# Screening films that contain sulfur for a target electron affinity

Using VASP 6.6.1 with r2SCAN+rVV10, the electron affinity is calculated for one of 12 films that contain sulfur after another, until one comes within 0.100 eV of 2.254 eV. Before these calculations, all structures had been relaxed with r2SCAN. Here are the candidates together with their band gap, as found in earlier calculations.

\begin{tabular}{lrrr}
\hline
candidate & crystal structure & film & band gap (eV) \\
\hline
AlGaS3(010) & Cc & 12.8 Å & 2.5 \\
Ca3SeS2(11-20) & P-6m2 & 4.0 Å & 3.2 \\
Cd2HgTe2S(010) & Imm2 & 8.9 Å & 1.0 \\
CsLuS2(11-20) & R-3m & 7.9 Å & 2.8 \\
HgS(110) & zinc blende & 8.3 Å & 1.0 \\
Mg2SeS(110) & P4/mmm & 5.3 Å & 3.4 \\
KHgS(001) & C2/m & 7.1 Å & 1.4 \\
Zr2HfS6(11-20) & P-3m1 & 9.4 Å & 0.5 \\
TlS(100) & I4/mcm & 3.8 Å & 1.4 \\
Cd5TeSe2S2(100) & I-4m2 & 8.6 Å & 1.5 \\
ZnS(110) & zinc blende & 5.7 Å & 2.8 \\
ZrS2(100) & Pca2\_1 & 12.8 Å & 1.5 \\
\hline
\end{tabular}

For films that contain sulfur, earlier results point to a simple pattern: the band gap and the electron affinity tend to move in opposite directions. A larger band gap mostly means a smaller electron affinity, and the choice follows from that. The first crystal calculated is TlS(100). Its electron affinity is 4.349 eV. Too high. Moving to a larger band gap, the next choice is Ca3SeS2(11-20) (3.2 eV), which yields 2.288 eV. The result falls within the tolerance, so this crystal is the answer and no more candidates need checking.